At which share of Rb replaced by Cs does the entropy at 298 K of RbCl (rock salt) come to 47.40 J/(K·mol of atoms), within 0.20 J/(K·mol of atoms)? Calculations with PBEsol in VASP give the answer. Calculations are available only at the following settings: 0, 25, 50, 75 and 100 %.

At 75 %, the first run gives 51.74 J/(K·mol of atoms). This value is too high. With only one run we cannot tell in which direction to move, so we try 25 % next and get 49.37 J/(K·mol of atoms).

We are closer but not yet there, so the next run goes further, to 0 %, and gives 47.53 J/(K·mol of atoms). With this result the target of 47.40 J/(K·mol of atoms) is met, and the search ends.